### Search for a prescribed bulk modulus among crystals that contain caesium

Using VASP 6.6.1 with PBEsol, we screen 9 crystals that contain caesium one by one for a bulk modulus of 13.3 GPa within 0.6 GPa.

Previously calculated volumes per atom of the candidates are given below.

```
candidate	volume per atom (Å³)
CsAu3Se2 (P-3m1)	29.563
CsAuBr3 (I4/mmm)	32.903
Cs2Sn2O3 (R-3m)	25.536
Cs3RbH4 (Pm-3m)	29.738
CsKBr2 (P4/mmm)	41.956
ThCs2F6 (P-62m)	18.878
Cs2NaF3 (P-3m1)	21.303
Cs2BrCl (Heusler)	36.154
Cs3HF2 (Immm)	27.495
```

Among crystals that contain caesium, a larger volume per atom has mostly gone with a lower bulk modulus in earlier results, and this guides the search.

First, ThCs2F6 is calculated: 45.2 GPa. This is too high, so a crystal with a larger volume per atom follows: CsKBr2 (41.956 Å³), giving 13.6 GPa. The search ends with CsKBr2, whose value of 13.6 GPa meets the target.